Which biaxial strain in the (001) plane yields a mean nearest-neighbour distance of 2.1449 Å (within 0.0020 Å) for KTaO3 (cubic perovskite)? We answer with r2SCAN calculations in GPAW 26.7.0. Runs are possible at -2, -1, 0, +1 and +2 %, and at no other setting.

We begin with -2 %. The result is 2.1280 Å.

We know that stretching a crystal usually moves its atoms apart. With the current value too low, this points to 0 %, which yields 2.1603 Å.

The linear estimate from the last two runs points to about -1.0 %. We run at -1 %, the closest available setting, and obtain 2.1441 Å.

We accept this result, since it falls within the tolerance around the target 2.1449 Å. The search ends after three runs.

All runs from the steps above appear below, in the order of calculation.

| strain (%) | mean nearest-neighbour distance (Å) |
|---|---|
| -2 | 2.1280 |
| 0 | 2.1603 |
| -1 | 2.1441 |